Which of 15 crystals of four elements has an effective electron mass of 2.10 mₑ, to within 0.02 mₑ? The effective electron mass is obtained candidate by candidate from PBE calculations in SIESTA.

Earlier calculations give the minimum direct gap of each candidate, as listed in the following table.

| candidate | structure | minimum direct gap (eV) |
|---|---|---|
| ZrHf2Pb3O9 | Cmm2 | 2.498 |
| ScGa2InO6 | P3m1 | 1.690 |
| ScTaPb2O6 | Pmm2 | 2.676 |
| HfCd2SiN4 | Pc | 1.754 |
| Al2Ga3InN6 | Cm | 1.718 |
| Ba2Li2Mg2O5 | P-3m1 | 2.036 |
| SiGe2SnO8 | Pmmm | 0.945 |
| CaLa4HgSe8 | I-4 | 0.715 |
| ZrHfSi2O8 | I-4m2 | 4.867 |
| Zn4CdSe4S | R3m | 0.850 |
| LaNbPb2O6 | Pmm2 | 2.107 |
| ZrHfSnO6 | P3m1 | 2.944 |
| Li2NbSbO6 | R-3 | 2.661 |
| LaTaPb2O6 | Amm2 | 2.627 |
| Mg2ZrSnO6 | Fm-3m | 0.814 |

In earlier work on crystals of four elements, crystals with a larger minimum direct gap were mostly found to have a larger effective electron mass. The search uses this tendency to select candidates.

1. The initial calculation, for Zn4CdSe4S, yields 0.10 mₑ.
2. A result below the target calls for a crystal with a larger minimum direct gap. The next candidate, ZrHfSnO6 (2.944 eV), gives 0.66 mₑ.
3. The value lies below the target. The search therefore moves to ZrHfSi2O8, with a larger minimum direct gap of 4.867 eV, and obtains 2.10 mₑ.

This crystal is therefore the one sought, and the search ends.